## A search over strain along the line at right angles to a shortest lattice vector under uniaxial stress for a target band gap of GaIn3Te2Se2 (single layer)

We want to find the strain along the line at right angles to a shortest lattice vector under uniaxial stress at which the band gap of GaIn3Te2Se2 (single layer) reaches 1.334 eV, within 0.002 eV. To answer this, we run calculations with PBE+D3 in VASP. For the geometry, we rely on a prior relaxation with PBEsol. Our runs are limited to the settings -2, -1, 0, +1 and +2 %.

We start at -2 % and obtain 1.339 eV. I start at one end of the range, and the result is too high. This leaves settings on one side only. With -1 %, the value becomes 1.328 eV. Settings -2 % and -1 % sit next to each other, and their results enclose 1.334 eV. Neither one is close enough, so the search ends without a match. The nearest result comes from -2 % (1.339 eV). Interpolating linearly between them gives about -1.5 %.